At which pressure does the volume per atom of TaSe2 (R3m) come to 19.60 Å³, within 0.10 Å³? Calculations with rev-vdW-DF2, run in CP2K 2026.2, are used to answer this. Runs are restricted to the settings 0, 2, 4, 6 and 8 GPa.

The search begins at 0 GPa, which gives 22.25 Å³. So far the result is too high. It is known that pressure lowers the volume per atom. The next setting was therefore 4 GPa, which gave 20.57 Å³. A straight line through the two latest results meets the target at about 6.3 GPa. The setting 6 GPa is taken as nearest and gives 20.03 Å³. A linear estimate from the last two runs puts the target near 7.6 GPa. The closest setting available is 8 GPa, which gives 19.58 Å³. The target of 19.60 Å³ is met within the tolerance. The search is complete after four runs.

All runs described above are listed below in the order in which they were made.

| pressure (GPa) | volume per atom (Å³) |
|---|---|
| 0 | 22.25 |
| 4 | 20.57 |
| 6 | 20.03 |
| 8 | 19.58 |